10 films with (110) faces that contain nitrogen are candidates. Target ionisation energy: 5.51 eV, within 0.10 eV. Each is calculated in turn with HSE06 in VASP. Relaxation of the structures was done earlier, with PBE. Each candidate already has a calculated band gap, listed below.

```
candidate      crystal structure                     film  band gap (eV)
Al2PN(110)                     –    8 Å, N at the surface          1.387
GaN(110)             zinc blende                    8.0 Å          2.584
Ge2N2O(110)                 Imm2                   11.8 Å          2.978
YSc2InN4(110)                  –  10 Å, In at the surface          1.009
AlN(110)             zinc blende                    4.7 Å          2.761
ScN(110)               rock salt                   16.0 Å          1.003
In2SbN(110)                    –    9 Å, N at the surface          0.151
YScN2(110)                P4/mmm                    9.5 Å          1.138
InN(110)             zinc blende                    3.6 Å          1.975
YSc2GaN4(110)                  –  10 Å, Ga at the surface          0.933
```

The choice is guided by earlier results for films with (110) faces that contain nitrogen: where the band gap is larger, the ionisation energy is mostly higher.

Start with In2SbN(110). Its ionisation energy is 5.14 eV.

That is too low, so the next candidate has a larger band gap: YSc2GaN4(110), with 0.933 eV. It gives 5.25 eV.

By a straight line through the last two points, the target lies near 2.781 eV in band gap. AlN(110) (2.761 eV) is nearest and gives 5.99 eV.

Linear estimate from the last two results: band gap about 1.575 eV. Closest remaining is Al2PN(110), at 1.387 eV, giving 5.49 eV.

Done: Al2PN(110) gives 5.49 eV, in four runs.